**Search among crystals of three elements by effective electron mass**

Which of 11 crystals of three elements has an effective electron mass of 0.325 mₑ, within 0.010 mₑ? The effective electron mass is calculated for one candidate at a time with AM05 in Quantum ESPRESSO 7.5. Structural relaxation preceded the calculations and was done with r2SCAN. Known values of band gap, from earlier calculations, are collected in the table below for all candidates.

| candidate | structure | band gap (eV) |
|---|---|---|
| Na3InF6 | Fm-3m | 5.0 |
| Na3BN2 | P2_1/c | 1.8 |
| Ga2BN3 | R3 | 2.6 |
| Na3ScF6 | Fm-3m | 5.9 |
| MnCdSe2 | Cm | 0.8 |
| CaZn2O3 | P3m1 | 1.2 |
| HfGeO4 | R-3m | 1.6 |
| La2Se2S | P-3m1 | 1.8 |
| Na3GaF6 | Fm-3m | 5.7 |
| Na3YF6 | Fm-3m | 5.4 |
| LaTeCl | P4/nmm | 0.6 |

Earlier results for crystals of three elements show that those with a larger band gap mostly also have a larger effective electron mass. This guides the choice of candidates.

1. A first calculation, for CaZn2O3, yields an effective electron mass of 0.231 mₑ.
2. This is too low, so a crystal with a larger band gap comes next: Ga2BN3, whose band gap is 2.6 eV. It gives 0.318 mₑ.

With this crystal found, the search is complete after two runs.